Screening crystals that contain vanadium for a chosen formation energy

The task is to find which of 12 crystals that contain vanadium reaches a formation energy of -1.052 eV/atom ±0.030 eV/atom. Candidates are run one by one with SevenNet-0 in SevenNet 0.13.0. Previous calculations provide the volume per atom for each candidate, listed below.

```
candidate,volume per atom (Å³)
RbVCuN2 (P-4m2),16.2
Nb2VCN2 (P-3m1),10.5
Ta2VN3 (P-6),11.0
ZrNbV2N4 (P4/mmm),10.4
V2C (Fd-3m),10.9
HfNb2V3N6 (P3m1),9.9
Ta2NbVN4 (Amm2),10.6
Ti2Ta2NbVC6 (Amm2),10.6
VCo2NiSi2 (Pmc2_1),11.7
VAlFe2 (Heusler),11.6
Ti3VC4 (Pm-3m),9.9
VW2N3 (P-6m2),10.0
```

Going by past results for crystals that contain vanadium, those with a larger volume per atom mostly show a higher formation energy, and the candidate is chosen accordingly.

The first candidate is Ti2Ta2NbVC6, with a formation energy of -0.689 eV/atom. Since the value is too high, the next candidate is HfNb2V3N6, whose volume per atom is smaller (9.9 Å³). Result: -1.069 eV/atom. It matches -1.052 eV/atom, which ends the search after two runs.